**Setting thickness of a film with (100) faces for a target electron affinity in AlAgHg2S4 (I-42m)**

This entry seeks the thickness of a film with (100) faces at which AlAgHg2S4 (I-42m) has an electron affinity of 4.18 eV. A deviation of 0.05 eV is accepted. The runs use r2SCAN in the unnamed code. Only the settings 5.8, 8.6, 11.5 and 14.4 Å are available for runs.

At 11.5 Å the result is 5.01 eV. The target is lower. With one run only, the way to go is unclear. The next run is at 8.6 Å. It gives 4.70 eV. The last step went the right way but not far enough. The next run is further on, at 5.8 Å. It gives 4.19 eV. The tolerance is met. The search is complete after three runs.